Band gap across crystals of space group P3m1

I used AM05 in Quantum ESPRESSO to find which of 12 crystals of space group P3m1 reaches a band gap of 3.09 eV. The tolerance was 0.06 eV, and each run covered one candidate. The structures were not relaxed with the method used here. That step was done with PBE. The mean atomic mass is already known for each candidate. Here it is:

```
candidate,mean atomic mass (u)
GaAl3N4,25.84
Si3Ge5Sn2,68.48
Si5Ge,35.51
Cu3Se2S,63.44
Y3GaN4,49.06
MgZn2CdTe4,97.23
Si2Ge,42.93
MgZn2CdS4,49.46
Co3Cu2,60.78
SiGe3Sn4,90.10
Ga2InN3,49.38
Ni2Cu3Ir,83.37
```

The choice was guided by earlier results for crystals of space group P3m1. In those, a higher mean atomic mass mostly came with a smaller band gap.

I started with Si3Ge5Sn2, which gives 0.00 eV. Too low, so I picked GaAl3N4, whose mean atomic mass is lower at 25.84 u. Its result is 3.13 eV. So this is the crystal that meets 3.09 eV.